Selecting among crystals that contain gallium by their band gap

The question here is which of 8 crystals that contain gallium has a band gap of 0.252 eV to within 0.030 eV. We calculate the band gap candidate by candidate with PBE+D3(BJ)+SOC, using SIESTA. All structures were taken from an earlier relaxation with PBE.

For guidance we list the known mean atomic mass of each candidate:

<table>
<tr><th>candidate</th><th>mean atomic mass (u)</th></tr>
<tr><td>GaInP2 (Pmc2_1)</td><td>61.6</td></tr>
<tr><td>GaInSb2 (Pmc2_1)</td><td>107.0</td></tr>
<tr><td>GaInN2 (Pmn2_1)</td><td>53.1</td></tr>
<tr><td>GaIn3AsP3 (Cm)</td><td>72.8</td></tr>
<tr><td>AlGaIn2AsP3 (Cm)</td><td>61.8</td></tr>
<tr><td>GaInN2 (Pmc2_1)</td><td>53.1</td></tr>
<tr><td>Al3GaAsP3 (Cm)</td><td>39.8</td></tr>
<tr><td>GaIn3P4 (P-4m2)</td><td>67.3</td></tr>
</table>

Among crystals that contain gallium, a higher mean atomic mass has mostly gone together with a smaller band gap in earlier results. This trend guides which candidate we try next.

The search starts with GaInP2, which gives 0.915 eV. The value lies above the target, so we move to GaInSb2, whose higher mean atomic mass of 107.0 u should help. It gives 0.000 eV. Since the value is too low, the next candidate should have a lower mean atomic mass. We chose GaIn3AsP3, with 72.8 u, and found 0.246 eV. This is within the tolerance of the target value, so this crystal is the one we were looking for, found after three runs.